Finding the biaxial strain in the (0001) plane that gives TaWSe3S (P3m1) a target volume per atom

At which biaxial strain in the (0001) plane does the volume per atom of TaWSe3S (P3m1) reach 21.046 Å³, within 0.040 Å³? I answer this with r2SCAN+rVV10 calculations in VASP 6.6.1. Runs were possible only at -0.75, 0, +0.75 and +1.5 %, so the answer is limited to these settings.

The first run, at −0.75 %, gives 20.541 Å³.

So far the result is too low, and stretching a crystal usually gives it more volume. I therefore tried 0 % next and got 20.790 Å³.

The last two runs, joined by a straight line, point to about +0.77 %. I take +0.75 % as the nearest setting and obtain 21.051 Å³.

That is close enough to the target of 21.046 Å³, and the search ends here.